The search covers 8 crystals that contain sulfur and seeks a band gap of 3.01 eV, within 0.08 eV. The band gap of each candidate is calculated separately with MN12-SX in VASP 6.6.1. Structural relaxation preceded these calculations and was performed with r2SCAN. Each candidate's mean atomic mass is known in advance and appears in the following table.

| candidate | mean atomic mass (u) |
|---|---|
| AlGaCu2Se2S2 (C2) | 55.7 |
| Zn3HgS4 (P3m1) | 65.6 |
| Ga2S3 (Cc) | 47.1 |
| ZnCd2SeS2 (Imm2) | 72.2 |
| Cd2HgSeS2 (Imm2) | 94.8 |
| AlGaS2 (I4/mcm) | 40.2 |
| SrBi2S6 (P-31m) | 77.5 |
| AlPS4 (I-4) | 31.0 |

Among crystals that contain sulfur, a higher mean atomic mass mostly goes with a smaller value of band gap, according to earlier results. The search makes use of this.

First, AlPS4 is calculated, giving a band gap of 3.70 eV.

This result is too high, so the next candidate has a higher mean atomic mass: Ga2S3, with 47.1 u. It gives 3.01 eV.

This crystal matches the target 3.01 eV, so the search stops here after two runs.